We seek the share of Se replaced by S for which the calculated mean nearest-neighbour distance of Bi2TeSe2 (R-3m) equals 2.9487 Å within 0.0050 Å. All runs use PET-OMat-S+D3(BJ) in UPET. The admissible settings are 0, 33.3, 66.7, 83.3 and 100 %, and no values between them are computed.

Starting at 66.7 %, the calculation gives 2.8603 Å. The target is higher than this. A second run, at 33.3 %, is needed to see in which direction to proceed, and it gives 2.9026 Å. The last step went in the right direction but not far enough. The next run is at 0 %, further on, and gives 2.9475 Å. Since this value is within the tolerance, no further run is needed. In total, the search took three runs.